# Finding the share of P replaced by Sb at which AlGaAsP (R3m) reaches a set mean nearest-neighbour distance

Sought is the share of P replaced by Sb that brings the mean nearest-neighbour distance of AlGaAsP (R3m) to 2.50 Å, to within 0.01 Å, as calculated with PBEsol in VASP 6.6.1. At settings other than 0, 33.3, 66.7 and 100 %, no runs are possible.

To begin, 0 % is tried, giving 2.39 Å. Result of the first run: too low, at an extreme setting. That leaves the settings on one side only. Next: 33.3 %, which gives 2.42 Å. The value moved toward the target without reaching it. Going further, to 100 %, gives 2.51 Å. This is within the tolerance, so the search ends here.